## Identification of a crystal with a target minimum direct gap among crystals of four elements

Calculations with HISS in the unnamed plane-wave code are used to search 13 crystals of four elements for one with a minimum direct gap of 5.6 eV, within 0.2 eV. Only one candidate is calculated at a time. All structures used here had been relaxed beforehand, with HSE06. For all candidates, the mean atomic mass is known in advance. The values are as follows.

```
candidate   structure  mean atomic mass (u)
Ba2ScAl3O8         P3                  37.8
BaSrGe2O6       Fm-3m                  46.6
Mg2CdHgTe4       P3m1                 109.0
ZnInAsSe          R3m                  83.5
La2MgHfO6         R-3                  57.7
Ba2Sc3GaO8         P3                  43.4
CdHg2Se2S      Cmc2_1                 117.3
Mg2ZnCdSe4      I-42m                  67.8
Ba2Al3InO8         P3                  42.7
K2Ge2Pb2O7        P-3                  57.7
Cu2HgGeS4       I-42m                  66.1
InHgPSe           R3m                 106.3
Al2Ga3SbP4        R3m                  50.9
```

Among crystals of four elements, a higher mean atomic mass has mostly been found to go with a smaller minimum direct gap. The choice of candidates is guided accordingly. The search is begun with Ba2ScAl3O8, for which 6.2 eV is obtained. As the result is too high, Ba2Sc3GaO8 is taken next, its mean atomic mass of 43.4 u being higher. The calculation gives 5.6 eV. The search is concluded here, as this crystal gives the required value.